Using PBE in the unnamed plane-wave code, we look for the strain along [110] under uniaxial stress at which the band gap of HfGeO4 (I4_1/a) comes to 3.924 eV, with a tolerance of 0.008 eV. Our runs are limited to the settings 0, +0.75, +1.5 and +2.25 %.

The first run, at 0 %, gives 4.074 eV. I start at one end of the range, and the result is too high. This leaves settings on one side only. With +0.75 %, the value becomes 4.034 eV. From a linear estimate based on the last two runs, we expect the target near +2.81 %. We run at +2.25 %, the closest available setting, and obtain 3.919 eV. The result falls within the tolerance, so no further run is needed.